## Using the pressure to reach a target mean nearest-neighbour distance for Ti2GeC (P6_3/mmc)

Using LDA in Quantum ESPRESSO, we will search for the pressure at which the mean nearest-neighbour distance of Ti2GeC (P6_3/mmc) comes to 2.202 Å, allowing a deviation of 0.002 Å. In this tutorial, the only settings we can run are 0, 3, 6, 9 and 12 GPa.

Our first try is at 0 GPa, and it gives 2.240 Å. So far the value is too high. Since pressure usually brings the atoms closer together, the next setting should lie on the side this points to, so we try 3 GPa. It gives 2.230 Å. A straight line through the last two runs reaches the target at about 11.4 GPa. The nearest available setting is 12 GPa, which gives 2.201 Å. That is within the tolerance of the target, so the search is finished.